Among 10 crystals of space group P1, a crystal with a formation energy of -0.4166 eV/atom ± 0.0800 eV/atom is sought. Candidates are calculated one by one with PBEsol in VASP. The candidates and their volume per atom, taken from earlier calculations:

| candidate | volume per atom (Å³) |
|---|---|
| Ba3SrSn4O8 | 18.9 |
| Ga4SbAs2P | 23.3 |
| CrWMo2O12 | 13.3 |
| Si2AsP3O14 | 9.8 |
| Si11GeN16 | 10.7 |
| NaLi3B4O8 | 10.4 |
| Li4Al3GaO8 | 10.3 |
| ZnCu2SnSeS3 | 20.2 |
| MgAg2SiS4 | 21.1 |
| Sn3Pb5Te4Se2S2 | 29.3 |

The selection uses a trend seen in earlier results for crystals of space group P1: a larger volume per atom mostly comes with a higher formation energy. The search begins with Ba3SrSn4O8, for which the calculated formation energy is -2.0825 eV/atom. Below target, so the next choice is Sn3Pb5Te4Se2S2, with a larger volume per atom of 29.3 Å³. It yields -0.4098 eV/atom. This is within the tolerance of the target, so this crystal is the one sought.